# Locating a target ionisation energy within films that contain phosphorus

The search concerns which of 11 films that contain phosphorus has an ionisation energy of 4.748 eV to within 0.030 eV. Candidates are evaluated one by one using PBEsol in VASP 6.6.1.

For each candidate, the mean nearest-neighbour distance obtained in earlier calculations is summarised in the table below.

| candidate | crystal structure | film | mean nearest-neighbour distance (Å) |
|---|---|---|---|
| In5SbAs2P2(100) | I-4m2 | 8.6 Å | 2.59 |
| GaInAsP(11-20) | R3m | 4.1 Å | 2.38 |
| AlGa2Sb2P(11-20) | P3m1 | 8.4 Å | 2.50 |
| BeSiP2(11-20) | R3m | 7.2 Å | 2.14 |
| Al3In2P5(100) | Imm2 | 8.0 Å | 2.38 |
| InP(10-10) | wurtzite | 14.4 Å | 2.51 |
| In2PN(11-20) | P3m1 | 5.7 Å | 2.21 |
| Ga3InAs2P2(010) | Cm | 8.0 Å | 2.39 |
| AlGa4P5(11-20) | R3m | 7.7 Å | 2.33 |
| In2CuPS2(100) | I-4m2 | 8.0 Å | 2.38 |
| AlTlAsP(11-20) | P3m1 | 8.2 Å | 2.44 |

For films that contain phosphorus, it is known from earlier results that the ionisation energy is mostly lower where the mean nearest-neighbour distance is larger. This relation is applied when candidates are chosen. The search begins with AlTlAsP(11-20), for which an ionisation energy of 5.183 eV is calculated. A larger mean nearest-neighbour distance is sought next because the value is too high, and In5SbAs2P2(100), with a mean nearest-neighbour distance of 2.59 Å, gives 4.749 eV. This result is within the tolerance, so this crystal was identified as the one sought.